A target minimum direct gap among single layers

One at a time, 11 single layers are calculated with MS2 in GPAW until one gives a minimum direct gap of 1.362 eV within 0.070 eV. Previously calculated values of the mean nearest-neighbour distance for all candidates are collected in the table that follows.

| candidate | mean nearest-neighbour distance (Å) |
|---|---|
| PtS2 | 2.39 |
| GaInSe2 | 2.56 |
| WMoSe4 | 2.52 |
| HfTeS | 2.65 |
| GeSb2Se4 | 2.75 |
| MoSeS | 2.45 |
| MoS2 | 2.41 |
| GeSb2S4 | 2.64 |
| Sc2Te2Se | 2.79 |
| GeSeS | 2.46 |
| WMoTe4 | 2.70 |

Within single layers, previous results link a larger mean nearest-neighbour distance mostly to a smaller minimum direct gap. The next candidate is chosen with this in mind.

The calculation for MoS2 comes first and returns 1.706 eV. Next is GeSeS, whose mean nearest-neighbour distance of 2.46 Å is larger. Its result is 1.025 eV. A straight line through the last two results puts the target at a mean nearest-neighbour distance of about 2.44 Å. Closest among those left is MoSeS (2.45 Å), which gives 1.620 eV. Combining the completed calculations with the search criterion places the mean nearest-neighbour distance of the sought crystal between 2.45 Å and 2.46 Å. None of the untested candidates lies within this window. Among the crystals computed so far, MoSeS came closest, with 1.620 eV.